The question to be answered is which of 10 crystals of space group P4/mmm has a bulk modulus of 100.1 GPa, within 5.0 GPa. The bulk modulus is calculated for one candidate at a time with PBE+D3(BJ) in CP2K 2026.2. Earlier calculations provide the volume per atom for every candidate, as given in the following table.

```
candidate,volume per atom (Å³)
BaSr2PbO,29.951
RbSnIBr2,41.643
SrCaGe2O6,11.140
SrGe2PbO6,11.680
CsRbCl2,33.390
Ba2CaPbO,30.360
Al2AsP,16.873
RbGeIBr2,35.380
Sn2AsP,22.692
BaCdO2,18.124
```

For crystals of space group P4/mmm, earlier results indicate that the bulk modulus is mostly lower where the volume per atom is larger. This trend is used in choosing the next candidate.

For RbSnIBr2, taken first, the bulk modulus comes out as 20.0 GPa.

This is too low, so a crystal with a smaller volume per atom is taken next: Sn2AsP, whose volume per atom is 22.692 Å³. It gives 74.2 GPa.

If the last two results are joined by a straight line, the target corresponds to a volume per atom of roughly 13.636 Å³. Among those not yet calculated, SrGe2PbO6 (11.680 Å³) is nearest, and the result is 151.6 GPa.

From a linear estimate based on the last two results, the target should be met at a volume per atom near 19.007 Å³. The closest candidate left is BaCdO2, with 18.124 Å³, for which 83.9 GPa is obtained.

Drawing a straight line through the two most recent results places the target near a volume per atom of 16.582 Å³. The candidate closest to this is Al2AsP (16.873 Å³), which yields 98.3 GPa.

The search is concluded here, as this crystal gives the required value.